Shear modulus across elemental crystals

This entry looks for a shear modulus of 33 GPa, to within 3 GPa, among 10 elemental crystals, calculating one candidate at a time with PBEsol in Quantum ESPRESSO 7.5. Previous calculations give these mean nearest-neighbour distances for the candidates.

```
candidate      mean nearest-neighbour distance (Å)
Bi (Pm-3m)                                   3.224
Rb (hcp)                                     4.940
Ni (hcp)                                     2.447
Mg (R-3m)                                    3.169
Ag (P6_3/mmc)                                2.865
Si (Pm-3m)                                   2.511
C (P6_3/mmc)                                 1.534
Li (bcc)                                     2.973
La (hcp)                                     3.657
Zr (hcp)                                     3.152
```

Earlier results for elemental crystals show that those with a larger mean nearest-neighbour distance mostly have a lower shear modulus. This guides the choice among the candidates.

Starting with Ni, the result is 91 GPa. With the value too high, Li comes next for its larger mean nearest-neighbour distance of 2.973 Å, and it gives 4 GPa. A linear estimate from the last two results places the target near a mean nearest-neighbour distance of 2.798 Å. The closest remaining candidate is Ag (2.865 Å), which gives 36 GPa. This is the crystal we were looking for, so the search stops here.